The search looks among 10 crystals that contain strontium for one with a minimum direct gap of 2.74 eV, to within 0.10 eV. Candidates are calculated one after the other with r2SCAN in the unnamed plane-wave code. Earlier calculations provide the formation energy for all candidates, shown in the table.

```
candidate  structure  formation energy (eV/atom)
Sr6TeCN2      P4/mmm                     -0.5179
Sr2HfSnO6     P4/mmm                     -3.0395
Sr2ZnWO6        I4/m                     -2.7089
SrCdO2        P4/mmm                     -2.0660
SrHf2PbO6       Amm2                     -3.1860
BaSrZr2O6      I-42m                     -3.5848
Ba4SrO5         I4/m                     -2.7898
BaSrHf2O6       Imm2                     -3.6405
Sr3Si2As4       C2/c                     -1.0111
SrZnF4        Cmc2_1                     -3.4008
```

For crystals that contain strontium, earlier results suggest that the minimum direct gap is mostly smaller where the formation energy is higher. The choice of candidates follows this trend.

First, Sr6TeCN2 is calculated. Its minimum direct gap is 0.37 eV. Too low, so SrCdO2 is tried next, with a lower formation energy of -2.0660 eV/atom. Its result is 0.91 eV. That is too low, so a crystal with a lower formation energy comes next: SrZnF4, whose formation energy is -3.4008 eV/atom. It gives 5.43 eV. A linear estimate places the target at a formation energy of about -2.6064 eV/atom. The nearest candidate still available is Sr2ZnWO6, with -2.7089 eV/atom, and its result is 3.65 eV. The search ended without a match. Judging by the results so far and the rule that guided the search, the wanted crystal should have a formation energy between -2.7089 eV/atom and -2.0660 eV/atom, but none of the untried candidates falls in that range. The closest result was that of Sr2ZnWO6, at 3.65 eV.